Runs with rVV10 in the unnamed plane-wave code determine at which pressure the maximum zone-centre phonon frequency without LO shift of HfS2 (CdI2 type) equals 344 cm⁻¹, within 2 cm⁻¹. For this question, the workflow performs runs at 0, 2, 4 and 8 GPa and at no intermediate setting.

The first run, at 0 GPa, gives 321 cm⁻¹. An extreme setting gives the first value, and that value is too low. The search therefore continues on the one remaining side with 4 GPa, which returns 344 cm⁻¹. With the result inside the tolerance around the target of 344 cm⁻¹, the search finishes after two runs.